# Search among elemental crystals for a target elastic constant C12

Which of 12 elemental crystals has an elastic constant C12 of 221.8 GPa, within 8.0 GPa? The elastic constant C12 is calculated with WC in SIESTA 5.4.2, one candidate at a time.

The following values of volume per atom come from earlier calculations on the candidates.

```
candidate	structure	volume per atom (Å³)
Ge	Pm-3m	19.59
Fe	fcc	10.00
Ag	bcc	17.01
Cd	fcc	20.72
C	P6_3/mmc	5.77
As	Pm-3m	20.34
Ta	bcc	17.70
In	fcc	26.02
Ge	diamond	23.50
Pb	fcc	30.83
W	bcc	15.82
Pt	fcc	15.13
```

Earlier results for elemental crystals show that those with a larger volume per atom mostly have a lower elastic constant C12. This trend guides the choice of candidates, and it applies only to elemental crystals. Starting with Pb, the calculated elastic constant C12 is 42.1 GPa. Too low: the search moves to a smaller volume per atom, choosing Pt (15.13 Å³). The result is 252.4 GPa. A linear estimate through the last two points gives a volume per atom of about 17.41 Å³, so Ta, at 17.70 Å³, is next. It yields 171.9 GPa. Linear estimate: a volume per atom of about 16.11 Å³. The nearest remaining candidate, W (15.82 Å³), gives 220.6 GPa. This crystal is the one that was looked for. No further candidates are checked.